Which of 14 crystals of space group P-1 has a maximum zone-centre phonon frequency without LO shift of 886.95 cm⁻¹, within 100.00 cm⁻¹? We calculate the maximum zone-centre phonon frequency without LO shift for one candidate at a time, using MACE-MPA-0+D3(BJ) in MACE.

Earlier calculations give the volume per atom of each candidate. The table below lists these values.

\begin{tabular}{lr}
\hline
candidate & volume per atom (Å³) \\
\hline
Al2Ge4O11 & 14.0 \\
In8SiGeO16 & 13.4 \\
Sb2Te2Se & 29.8 \\
MnReS4 & 17.5 \\
NbAsO4 & 13.7 \\
RbBH8O7 & 10.2 \\
Ba2LaRuO6 & 15.8 \\
KBH8O7 & 9.7 \\
In2Ge4O11 & 16.5 \\
LiBH8O7 & 7.9 \\
Ga8GeSnO16 & 11.5 \\
H5SeC9ClO & 12.0 \\
HgSbS3 & 25.2 \\
Sb4Te3Se3 & 29.3 \\
\hline
\end{tabular}

In earlier results for crystals of space group P-1, crystals with a larger volume per atom mostly show a lower maximum zone-centre phonon frequency without LO shift. The choice of candidate follows this trend.

Our first calculation is for Al2Ge4O11. The maximum zone-centre phonon frequency without LO shift is 1026.35 cm⁻¹. The value is above the target. We therefore choose In2Ge4O11, which has a larger volume per atom of 16.5 Å³, and obtain 917.72 cm⁻¹. The result lies within the tolerance, so we have found the crystal we wanted after two runs.